Target: a mean nearest-neighbour distance of 1.9194 Å (tolerance 0.0004 Å) for GaAlN2 (Pmc2_1), adjusted through the strain along [010] under uniaxial stress. Method: CHGNet 0.3.0, the chgnet package. Calculations are available only at -3, -2, -1 and 0 %.

The initial calculation at -1 % yields 1.9176 Å.

Because stretching a crystal usually moves its atoms apart and the present value is too low, setting 0 % was taken next. It gave 1.9195 Å.

This value lies within the tolerance of the target, and the search stops here.

An interpolation between the runs gives about -0.05 % as the setting for exactly 1.9194 Å.